Adjusting strain along [010] under uniaxial stress to reach a target density in HfGe3O8 (Immm)

Target for this search: a density of 7.18 g/cm³ for HfGe3O8 (Immm), within 0.01 g/cm³, set by choosing the strain along [010] under uniaxial stress. The runs are done with PET-MAD-S 1.6 in UPET 0.3.1. At present, the calculations can be carried out at -1.5, -0.75, 0, +0.75 and +1.5 % only.

Starting at −1.5 %, the calculation gives 7.21 g/cm³. So far the result is too high. It is known that stretching a crystal usually lowers its density. Following this, the search moves to 0 % and obtains 7.14 g/cm³.

Following a linear estimate from the last two results, the target lies near −0.86 %, so the next run is at −0.75 %. It gives 7.18 g/cm³. That is close enough to 7.18 g/cm³, and the search stops after three runs.